With PBE+D3 in SIESTA 5.4.2, the formation energy of 13 crystals that contain zinc is calculated in turn to find one within 0.0800 eV/atom of -1.5605 eV/atom. Known values of mean nearest-neighbour distance from earlier calculations:

| candidate | mean nearest-neighbour distance (Å) |
|---|---|
| Na2ZnSiO4 (C222_1) | 1.85 |
| Zn4Si2GeSnN8 (P1) | 1.87 |
| ZnCdSe2 (P3m1) | 2.50 |
| ZnPbTe2 (P3m1) | 2.82 |
| MgZnCd2Se4 (P222_1) | 2.55 |
| ZnHg2Te3 (Imm2) | 2.73 |
| MgZnSi2O6 (R3) | 1.83 |
| Zn4TeSe3 (P-43m) | 2.48 |
| ZnO (wurtzite) | 2.00 |
| MgZnAsF (P-6m2) | 2.38 |
| ZnSnO3 (C2/m) | 1.99 |
| Zn5Te4Se (R3m) | 2.61 |
| ZnS (R3m) | 2.35 |

Earlier results for crystals that contain zinc show that those with a larger mean nearest-neighbour distance mostly have a higher formation energy. This guides the choice.

For Zn5Te4Se, the first candidate, the formation energy is -0.3458 eV/atom. The value is too high, so ZnSnO3 is tried next for its smaller mean nearest-neighbour distance of 1.99 Å. It gives -1.5621 eV/atom. This is the crystal that was looked for, and the search ends.